We look for a crystal with a shear modulus of 39.30 GPa, allowing 1.00 GPa, among 9 crystals of space group Pm that contain selenium. One candidate at a time is calculated with PET-OMAD-S+D3(BJ) in UPET.

Values of the mean nearest-neighbour distance for all candidates, known from earlier calculations, are given here.

| candidate | mean nearest-neighbour distance (Å) |
|---|---|
| Bi4Sb4Te6SeS5 | 2.889 |
| Bi4Sb4Te6Se5S | 2.926 |
| WMoSe2S2 | 2.422 |
| Bi4Sb4Te6Se3S3 | 2.903 |
| WMoTeSe2S | 2.498 |
| W2Mo2SeS7 | 2.391 |
| MoTeSe | 2.567 |
| ZnCd3Te2Se2 | 2.561 |
| Mo4Te3Se2S3 | 2.475 |

To choose among the candidates, we use what earlier results for crystals of space group Pm that contain selenium show: a larger mean nearest-neighbour distance mostly comes with a lower shear modulus. The first calculation, for W2Mo2SeS7, gives a shear modulus of 51.49 GPa. Because this is too high, we try MoTeSe, which has a larger mean nearest-neighbour distance (2.567 Å), and obtain 39.28 GPa. That is within the tolerance of the target, and this crystal is the one we wanted.